Among 9 crystals with the rock-salt structure, a crystal with a minimum direct gap within 0.10 eV of 6.02 eV is sought. Each candidate is calculated in turn with G0W0@LDA, using ABINIT. The geometries were taken from an earlier relaxation with PBEsol. Each candidate's mean atomic mass is known beforehand and is given here.

```
candidate  mean atomic mass (u)
NaF                          21
SrS                          60
NaCl                         29
CsCl                         84
SrO                          52
NaI                          75
NaBr                         51
PbTe                        167
LiBr                         43
```

Among crystals with the rock-salt structure, a higher mean atomic mass has mostly gone with a smaller minimum direct gap in earlier results, and the search uses this as a guide.

For the first candidate, NaF, the minimum direct gap comes out as 11.10 eV. This lies above the target. With its higher mean atomic mass of 84 u, CsCl is calculated next and gives 7.63 eV. The value is too high, so we turn to PbTe, whose mean atomic mass is higher at 167 u. Its result is 0.91 eV. For the target of 6.02 eV, the computed values and the search rule place the required mean atomic mass between 84 u and 167 u. No remaining candidate has mean atomic mass in this range, so the search was stopped after three runs. The nearest value obtained was 7.63 eV, for CsCl.